We now use VASP and r2SCAN to find out at what biaxial strain in the (001) plane the band gap of SiGe5N8 (Pm) comes to 2.872 eV, allowing a tolerance of 0.030 eV. Runs are possible at -1.5, -0.75, 0, +0.75 and +1.5 %, and at no other settings in between or beyond these.

Our first calculation is at +1.5 %. The result is 2.805 eV. As the first run was made at an end of the range and fell short, there is just one direction left to explore. Trying +0.75 % gives 2.931 eV. No setting meets the tolerance. The target of 2.872 eV falls between the results for +0.75 % and +1.5 %, which are next to each other in the list of settings. Of these, +0.75 % comes closest, giving 2.931 eV. Drawing a straight line between the two results suggests the target would be reached at roughly +1.10 %.